For NaFeO2 (C2/m), which biaxial strain in the (001) plane gives a strain normal to the plane of −0.64 %, within 0.08 %? I find out by running PBE calculations in VASP 6.6.1. You can choose among -1.5, -0.75, +0.75 and +1.5 %, since these are the settings at which runs can be done.

I start at +1.5 % and get −0.80 %. With the value too low, I look at what we know: a crystal that is stretched in a plane usually gets thinner across it. This points me to +0.75 %, and that run gives −0.40 %. No setting reaches the target within the tolerance. The neighbouring settings +0.75 % and +1.5 % give results on either side of −0.64 %, but neither is close enough. The closest is +1.5 %, with −0.80 %. A straight line between the two results reaches −0.64 % at about +1.20 %.